The search seeks, among 12 crystals of space group Pm-3m that contain carbon, one with an elastic constant C11 of 634 GPa to within 20 GPa, calculating each candidate in turn with MACE-MPA-0 in MACE.

Earlier calculations give the following formation energies for the candidates.

```
candidate	formation energy (eV/atom)
ScCo3C	-0.2776
TiTa3C4	-0.7488
Ti4C3N	-1.1084
ZnNi3C	-0.0762
CdNi3C	0.0326
Hf3TaC4	-0.9547
TaV3C4	-0.4728
Zr4C3N	-1.1315
LiNi3C	-0.0959
Co3HgC	0.2291
Cu3HgC	0.4357
AlFe3C	-0.1633
```

For crystals of space group Pm-3m that contain carbon, earlier results indicate that the elastic constant C11 mostly falls as the formation energy rises: a higher formation energy usually means a lower elastic constant C11. This informs the selection. The first candidate, ZnNi3C, gives an elastic constant C11 of 325 GPa. To raise the result, Hf3TaC4, with a lower formation energy of -0.9547 eV/atom, is calculated next: 634 GPa. This meets the target of 634 GPa within the tolerance, so the crystal is the one looked for.